## A wanted Young's modulus among crystals that contain sulfur

Which of 10 crystals that contain sulfur has a Young's modulus of 38 GPa, within 2 GPa? We calculate the Young's modulus with MACE-MPA-0 in MACE, one candidate at a time.

From earlier calculations, the candidates have the following volumes per atom:

| candidate | structure | volume per atom (Å³) |
|---|---|---|
| ZrS2 | fluorite | 20.480 |
| MnCuS2 | R-3m | 16.678 |
| KFeSeS | Cc | 25.237 |
| Mg4TeS3 | Amm2 | 25.906 |
| MgAl4CdS8 | F-43m | 19.480 |
| Mg3Se2S | I-4m2 | 25.851 |
| MgZn4S5 | I-4 | 20.768 |
| TiZnCu2S4 | Pmn2_1 | 19.559 |
| Cd7Se2S5 | R3m | 27.377 |
| MgCd2Se2S | P2_1 | 27.820 |

For crystals that contain sulfur, earlier results link a larger volume per atom to a lower Young's modulus in most cases. The search uses this to pick candidates.

1. The search begins with Mg3Se2S, whose Young's modulus is 49 GPa.
2. The result exceeds the target. We move to a larger volume per atom and pick Cd7Se2S5 (27.377 Å³), which gives 38 GPa.

The value falls within the tolerance, which makes this the crystal the search looks for.